At what thickness of a film with (100) faces does the minimum direct gap of KAg2AsO4 (I-42m) reach 0.982 eV, to within 0.020 eV? We answer this with calculations using r2SCAN+D4 in the unnamed code. In this exercise the calculations can be carried out only at the settings 5.9, 8.8, 11.8 and 14.7 Å, so the answer must be chosen from among these values.

We begin at 5.9 Å and obtain 1.319 eV.

With the first setting taken from one end of the range, the value it gives is too high, and so the search can only continue in one direction. Moving on to 11.8 Å, we obtain 0.980 eV.

The result is within the tolerance of the target, so we stop here, having made two runs.